# Matching a target mean nearest-neighbour distance within crystals that contain vanadium

Target: a mean nearest-neighbour distance of 2.4223 Å, within 0.0400 Å, among 15 crystals that contain vanadium. Candidates are computed in turn with PBE+D3(BJ) in VASP. The table gives the known mean atomic mass for every candidate.

| candidate | mean atomic mass (u) |
|---|---|
| VBrN (P-3m1) | 48.3 |
| VAsSe4 (P-6m2) | 73.6 |
| VSbAs2Cl2 (P3m1) | 65.6 |
| VReSe2S2 (P3m1) | 76.5 |
| V2Re2SeS7 (Pm) | 64.8 |
| VSe2 (R3m) | 69.6 |
| V2O5 (P-1) | 26.0 |
| VTeBrCl (Imm2) | 73.5 |
| VTlP2Br2 (P-6m2) | 79.5 |
| VPtTe4 (P2/m) | 126.1 |
| YVBr2N2 (R3m) | 54.6 |
| NbVSe4 (P-6m2) | 76.6 |
| ZrVTe2S2 (P3m1) | 76.9 |
| VWMo2S8 (P3m1) | 56.9 |
| TaVMo2O11 (R3m) | 40.0 |

Since a higher mean atomic mass has mostly meant a larger mean nearest-neighbour distance for crystals that contain vanadium in earlier results, the next candidate is picked by its mean atomic mass. The search starts with TaVMo2O11, which gives 1.7809 Å. The result is too low. Next comes VTlP2Br2, whose mean atomic mass is higher (79.5 u). It gives 2.6662 Å. Linear estimate: a mean atomic mass of about 68.6 u. Nearest remaining candidate VSe2 (69.6 u), result 2.4768 Å. The linear estimate from the last two results is a mean atomic mass of about 66.8 u. The closest remaining candidate is VSbAs2Cl2, at 65.6 u: 2.6720 Å. VSbAs2Cl2 breaks the rule of thumb and moves away from the target. Since mean atomic mass is not all that counts, the search goes on. To come down, the next choice is VBrN, whose mean atomic mass of 48.3 u is lower. It gives 2.2126 Å. From the last two results, a straight line points to a mean atomic mass near 56.2 u. VWMo2S8 is nearest among those left, with 56.9 u, and gives 2.3862 Å. This crystal is the one the search was looking for.